The question is at which strain along [001] under uniaxial stress the transverse strain of Al2Ga2GeO8 (Cm) reaches -0.3 %, within 0.1 %. Calculations with PBEsol in VASP 6.6.1 answer it. Runs are available only at the following settings: -2, -1, +1 and +2 %.

Starting at -2 % gives a value of 0.7 %.

The result up to now is too high. The relevant fact is that a crystal that is stretched in one direction usually shrinks across it. This points toward +1 %. At +1 % the value is -0.3 %.

The tolerance is met. The search is complete after two runs.